Calculations with PBE, carried out in GPAW 26.7.0, are used to find the biaxial strain in the (111) plane that brings the maximum atomic spin moment of Mn3S4 (Fd-3m) to 3.734 μB, within 0.010 μB. The data cover the settings 0, +1.2, +2.4 and +3.6 % and no others.

The search begins at +1.2 %, with a result of 3.614 μB.
This is too low. A single run does not show which way to go, so a second run is made at 0 %. It gives 3.538 μB.
On a straight line through the previous two results the target falls at about +3.1 %. Running at +3.6 %, the nearest setting, gives 3.731 μB.
With that, the result lies within the tolerance, and the search stops after three runs.